**Finding a crystal with a chosen Drude plasma energy among crystals with the rock-salt structure**

Task: among 10 crystals with the rock-salt structure, find one with a Drude plasma energy of 7.354 eV, within 0.200 eV. I compute one candidate at a time, using PBE in FLEUR MaX-R8.1. Before computing the values, I relaxed the structures with PBEsol. The Fermi velocity of every candidate is already known from earlier calculations. I list them here.

```
candidate  mean Fermi velocity (×10⁵ m/s)
TiN                                 7.225
TiSi                                3.494
NiI                                 6.155
ZrN                                10.304
HfN                                11.046
LuS                                 9.538
ZrC                                 5.640
ZrB                                 6.466
YSe                                 8.531
NbC                                 8.163
```

For crystals with the rock-salt structure, I know from earlier results that the Drude plasma energy is mostly higher when the Fermi velocity is higher. I pick candidates accordingly.

1. The first calculation, for ZrN, gives 8.905 eV.
2. The result is above the target, so the next pick has a lower Fermi velocity. That is YSe, with 8.531 ×10⁵ m/s, and it gives 6.526 eV.
3. Linear estimate: the target lies near a Fermi velocity of 9.148 ×10⁵ m/s. The closest remaining candidate is LuS (9.538 ×10⁵ m/s), which gives 7.409 eV.

This is the crystal I was looking for.